A crystal with the wanted mean nearest-neighbour distance among crystals of space group P2/m

To find a mean nearest-neighbour distance of 2.610 Å within 0.020 Å among 10 crystals of space group P2/m, we calculated the candidates one at a time with r2SCAN in VASP 6.6.1. The candidates and their known values of mean atomic mass are listed below.

| candidate | mean atomic mass (u) |
|---|---|
| Mg2ZnCd3Se6 | 77 |
| Mg3CdF8 | 28 |
| Sc2AlGaN4 | 30 |
| LuSc2InN4 | 54 |
| TiAl8CoNi4 | 40 |
| ZrPtP2Cl2 | 70 |
| NbMoAs4 | 81 |
| FeNiPdPt | 104 |
| Cu5Ag3 | 80 |
| Hf2VC3 | 74 |

In earlier results for crystals of space group P2/m, the ones with a higher mean atomic mass have mostly had a larger mean nearest-neighbour distance too. We use this to pick the next candidate.

The first candidate is NbMoAs4, with a mean nearest-neighbour distance of 2.581 Å.

The result is below the target, so the next candidate should have a higher mean atomic mass. FeNiPdPt, with 104 u, comes out at 2.619 Å.

This crystal is the one we were after, and the search ends.